### Finding the pressure that gives ZrTi2VSi4 (Pmmm) the wanted mean nearest-neighbour distance

We're searching for the pressure that gives ZrTi2VSi4 (Pmmm) a mean nearest-neighbour distance of 2.5416 Å, plus or minus 0.0030 Å, by running PBEsol in SIESTA 5.4.2 at several settings. We can only run the calculation at a fixed set of settings, namely 0, 5, 10 and 20 GPa.

At 0 GPa, the first calculation comes out at 2.5783 Å. The current value is too high. It is known that pressure usually brings the atoms closer together. Following that, the next setting is 5 GPa, with a result of 2.5590 Å. If we draw a straight line through the last two runs, it reaches the target at about 9.5 GPa. The nearest setting we can use is 10 GPa, and that gives 2.5418 Å. This is close enough to the target of 2.5416 Å, and we can stop.